Which biaxial strain in the (001) plane puts the mean nearest-neighbour distance of InFePN (Pmm2) at 2.0325 Å, allowing 0.0030 Å either way? Runs with PBEsol in GPAW 26.7.0 provide the answer. The calculations could be run only at -3, -1.5, 0, +1.5 and +3 %.

At 0 %, the first calculation yields 2.0102 Å.

The result is too low. Basic physics says that stretching a crystal usually moves its atoms apart. This makes +3 % the sensible next setting. It returns 2.0378 Å.

The runs at 0 % and +3 % bracket the target. A run at +1.5 %, in between, gives 2.0239 Å.

No setting hits the target. The results for +1.5 % and +3 %, two neighbouring settings, bracket 2.0325 Å. Both miss by more than the tolerance. The nearest is +3 %, which gives 2.0378 Å. Drawing a straight line between the two results puts the target at roughly +2.4 %.